**Biaxial strain in the (0001) plane and the in-plane stress of Pt4Te3Se4S (P3m1)**

Question: at which biaxial strain in the (0001) plane does the in-plane stress of Pt4Te3Se4S (P3m1) reach -1.92 GPa, within 0.30 GPa? Answered by calculations with PBE+D3(BJ) in VASP. Given: calculations can be carried out at -1.5, -0.75, +0.75 and +1.5 % and at no intermediate or further setting.

Starting at -0.75 %: -1.39 GPa.

The value so far is too high. Since more stretching needs more tensile stress, the next setting is -1.5 %, on the side this indicates. It gives -2.78 GPa. Search ended without a match. Adjacent settings -1.5 % and -0.75 % bracket -1.92 GPa, yet neither is within the tolerance. The nearer result is that of -0.75 %, -1.39 GPa. By linear interpolation, the target would be reached at about -1.04 %.